Among 12 films with (11-20) faces, we want one whose surface energy is 0.270 J/m², within 0.050 J/m². The surface energy is calculated for each candidate in turn, with r2SCAN in VASP. For each candidate, the mean nearest-neighbour distance from earlier calculations is listed below.

```
candidate         crystal structure   film  mean nearest-neighbour distance (Å)
TaMoCN(11-20)                 P-6m2  4.4 Å                               2.0696
Al2CO(11-20)                  P-6m2  3.5 Å                               1.8904
HfMoN2(11-20)                 P-6m2  5.4 Å                               2.1022
ZnHgS2(11-20)                   R3m  5.9 Å                               2.3275
MgHg2Te2S(11-20)               P3m1  6.7 Å                               2.6026
Ba2N(11-20)                    R-3m  7.9 Å                               2.5114
CdPb4Te4S(11-20)                R3m  4.4 Å                               2.8869
V2SiS2N2(11-20)               P-6m2  4.5 Å                               1.9648
Al3CuPt(11-20)                 P3m1  6.3 Å                               2.4827
CaIn2(11-20)               P6_3/mmc  4.9 Å                               3.0325
MgCdSe2(11-20)                  R3m  6.5 Å                               2.5441
AlCu(11-20)                 WC type  5.5 Å                               2.4689
```

Earlier work on films with (11-20) faces gives a useful rule of thumb: larger mean nearest-neighbour distance, mostly lower surface energy. That is what steers the next pick. The first candidate is Al2CO(11-20), and its surface energy comes out at 1.272 J/m². Since the value is too high, we try AlCu(11-20), which has a larger mean nearest-neighbour distance of 2.4689 Å. Result: 1.281 J/m². That went the wrong way. AlCu(11-20) does not follow the rule of thumb, which tells us mean nearest-neighbour distance is not all that counts. On with the search. Since the value is too high, we try CdPb4Te4S(11-20), which has a larger mean nearest-neighbour distance of 2.8869 Å. Result: 0.166 J/m². Below target, so on to MgHg2Te2S(11-20), where the mean nearest-neighbour distance is smaller (2.6026 Å). It gives 0.232 J/m². That matches the target of 0.270 J/m², and the search ends with this crystal.